# Tuning the strain normal to the plane of ScAl2InN4 (P2/m) through the biaxial strain in the (001) plane

We search for the biaxial strain in the (001) plane that gives ScAl2InN4 (P2/m) a strain normal to the plane of 0.71 % within 0.07 %. The strain normal to the plane is calculated with PBE in VASP. Only the settings -2, -1, +1 and +2 % are available for calculation.

At +1 %, the first run yields -0.35 %. The search has so far given a value that is too low. We used the fact that a crystal that is stretched in a plane usually gets thinner across it to choose the next setting. That setting is -1 %. The result is 0.36 %. Drawing a straight line through the last two runs gives about -2.0 %. At -2 %, the nearest available setting, the result is 0.72 %. This is within the tolerance. The search is complete.